We want a crystal with a formation energy of −1.112 eV/atom, within 0.100 eV/atom, from a list of 11 crystals that contain tin. Method: PBEsol, program: VASP 6.6.1, one candidate per run.

For a start, here is the volume per atom of each candidate from earlier calculations.

```
candidate,structure,volume per atom (Å³)
Sn2TeSe,C2/m,28.608
SiSn3O8,P2/m,11.079
Si3Sn,P3m1,23.266
Ag6Au5Sn3,P3m1,18.578
InCuSn2O6,Amm2,13.535
SnPb4S5,R-3m,25.284
Sr2TiSnO6,Fm-3m,12.613
CuAu2Sn,Heusler,17.277
HfSi2Ge4SnO16,Cm,9.717
Ti6ZnSn,P-6m2,16.530
Sr2TiSnO6,I4/m,12.523
```

For crystals that contain tin, past results show volume per atom and formation energy mostly rising together: a larger volume per atom, a higher formation energy. That steers the search.

The first run is CuAu2Sn, giving −0.011 eV/atom.

Since the value exceeds the target, the next candidate is SiSn3O8, whose volume per atom is smaller at 11.079 Å³. Its result is −1.945 eV/atom.

Drawing a straight line through the two latest points suggests a volume per atom near 13.749 Å³. So next is InCuSn2O6 (13.535 Å³): −1.107 eV/atom.

That settles it: this is the crystal we were looking for.